Screening of crystals that contain magnesium for a chosen band gap

Which of 9 crystals that contain magnesium comes to a band gap of 2.6 eV, within 0.1 eV? Calculations with PBE0@PBE in GPAW 26.7.0, made one candidate at a time, answer this. I took the structures from an earlier relaxation with r2SCAN. For all candidates the mean atomic mass is known beforehand, as shown here.

<table>
<tr><th>candidate</th><th>structure</th><th>mean atomic mass (u)</th></tr>
<tr><td>Mg2SiH2O5</td><td>Imm2</td><td>15.9</td></tr>
<tr><td>CaMgSe2</td><td>P4/mmm</td><td>55.6</td></tr>
<tr><td>KMgSb</td><td>P4/nmm</td><td>61.7</td></tr>
<tr><td>MgO</td><td>wurtzite</td><td>20.2</td></tr>
<tr><td>MgZnCd2Hg2Te6</td><td>C2</td><td>123.4</td></tr>
<tr><td>Mg2In2CdSiO8</td><td>Cm</td><td>39.1</td></tr>
<tr><td>KMgAs</td><td>P4/nmm</td><td>46.1</td></tr>
<tr><td>SrMgSe2</td><td>P4/mmm</td><td>67.5</td></tr>
<tr><td>KMgP</td><td>P4/nmm</td><td>31.5</td></tr>
</table>

Earlier results show a tendency among crystals that contain magnesium: a higher mean atomic mass mostly goes with a smaller band gap. This served as a guide for the choice. A first calculation for CaMgSe2 gave 2.8 eV. As the result was above the target, the next candidate needed a higher mean atomic mass. SrMgSe2, with 67.5 u, gave 2.4 eV. From the last two results, a linear estimate pointed to a mean atomic mass of about 61.5 u. Among the remaining candidates, KMgSb was closest, with 61.7 u, and its result was 2.6 eV. With this result inside the tolerance, this crystal is the one sought, found after three runs.